We want to find the strain along [010] under uniaxial stress at which ZrTaVSi6 (P2) attains a density of 6.114 g/cm³, to within 0.005 g/cm³. This is done with a series of calculations using PBE in GPAW 26.7.0. In answering it, we can draw only on calculations at -0.75, 0, +0.75 and +1.5 %, the settings at which runs are possible.

A first calculation at 0 % returns 6.146 g/cm³.

The result up to this point is too high. It is known that stretching a crystal usually lowers its density, so the setting has to be shifted accordingly, and with +0.75 % the calculation gives 6.114 g/cm³.

Since this is within the tolerance, no further runs are needed, and the search ends after two runs.